This page tracks a search through 12 crystals that contain scandium for a band gap of 3.417 eV within 0.200 eV, with each candidate calculated separately in Quantum ESPRESSO 7.5 at the PBE0 level. The crystal structures used here had been relaxed beforehand with r2SCAN. Below, each candidate is shown with its mean atomic mass, known beforehand.

| candidate | mean atomic mass (u) |
|---|---|
| Sc5Al3N8 (P3m1) | 26.1 |
| LaScAl2O6 (P-3m1) | 33.4 |
| CsRb2ScF6 (I4/m) | 46.3 |
| LaScB2S6 (R-3) | 39.8 |
| YScO3 (R3c) | 36.4 |
| LaScB2O6 (R-3) | 30.1 |
| CsNa2ScF6 (I4/m) | 33.8 |
| Sc5Al3N8 (P-6m2) | 26.1 |
| MgScS2I (I-4m2) | 52.1 |
| ScAl2B5P8 (Cm) | 25.0 |
| NaSc2FeO6 (R-3) | 26.5 |
| ScAl2B5N8 (Cm) | 16.6 |

The choice is guided by a pattern seen in earlier results for crystals that contain scandium: a higher mean atomic mass mostly comes with a larger band gap.

For MgScS2I, the first candidate, the calculation yields 3.836 eV. That is too high, so a crystal with a lower mean atomic mass is next: CsRb2ScF6, whose mean atomic mass is 46.3 u. It gives 8.802 eV. For CsRb2ScF6 the result went away from the target despite its mean atomic mass, a reminder that the rule of thumb is only rough. The search continues. Because the result is too high, we choose Sc5Al3N8 (P3m1) next, whose mean atomic mass of 26.1 u is lower. Its value is 3.275 eV. With this result the search is complete, as this crystal is the one we set out to find.